The aim is to find the share of Nb replaced by Ti at which the volume per atom of ZrNb3B8 (P6/mmm) reaches 9.385 Å³, within 0.030 Å³. This is determined by a series of r2SCAN calculations in VASP. Within this study, a crystal can be evaluated at 0, 33.3, 66.7 and 100 % only.

The initial setting is 0 %. This gives 9.472 Å³.

The initial calculation was made at an extreme setting and produced a value above the target. This leaves only settings on one side, and the search proceeds to 33.3 %, for which the result is 9.322 Å³.

The adjacent settings 0 % and 33.3 % enclose the target of 9.385 Å³ between their results, and no further setting lies between them. Neither result is within the tolerance. The closest result is that of 33.3 %, 9.322 Å³, and a straight line between the two reaches the target near 19 %.